To find the share of Ga replaced by Al for which the Young's modulus of GaN (zinc blende) equals 328.7 GPa within 3.0 GPa, we run a series of r2SCAN calculations in VASP 6.6.1. We can run calculations at 0, 25, 50, 75 and 100 %, and at no other settings.

The search begins at 75 %, with a result of 310.4 GPa.

This is too low, and a single run does not show which way to go, so a second run follows at 50 %. It gives 297.5 GPa.

That moved away from the target, so we turn around and try 100 %, which yields 330.6 GPa.

With the result inside the tolerance around the target of 328.7 GPa, the search is complete.

An interpolation between the runs places the exact value of 328.7 GPa at roughly 97.6 %.